For ScAlO3 (C2/m), the biaxial strain in the (001) plane was sought at which the mean nearest-neighbour distance equalled 1.9278 Å to within 0.0008 Å. The runs used PBE in Quantum ESPRESSO 7.5. Runs were possible only at the following settings: -2.25, -1.5, -0.75 and 0 %.

Starting at -2.25 %, the calculated value was 1.9124 Å.

Because stretching a crystal usually moves its atoms apart, a result that was too low indicated which side to search next. The workflow ran -0.75 % and obtained 1.9247 Å.

The direction was right but the distance too short, so 0 % was tried next and gave 1.9281 Å.

This was within the tolerance of the target, and the search ended after three runs.

Interpolated between the runs, the setting for exactly 1.9278 Å was about -0.066 %.